To find the biaxial strain in the (0001) plane at which the strain normal to the plane of AlInCO (P3m1) comes to -2.4 %, give or take 0.2 %, I did a series of PET-OMAD-S runs in UPET. Runs are possible at -2.4, -1.2, +1.2 and +2.4 % and at no other settings.

I began with -2.4 % and got 1.7 %. The result so far is too high. Since a crystal that is stretched in a plane usually gets thinner across it, I moved to -1.2 %, which gives 0.9 %. A straight line through the last two runs reaches the target at about +3.8 %. The nearest setting available is +2.4 %, which gives -2.3 %. That is close enough to -2.4 %, so I ended the search here.

Below is the full list of runs, in the same order as I carried them out.

| strain (%) | normal strain (%) |
|---|---|
| -2.4 | 1.7 |
| -1.2 | 0.9 |
| 2.4 | -2.3 |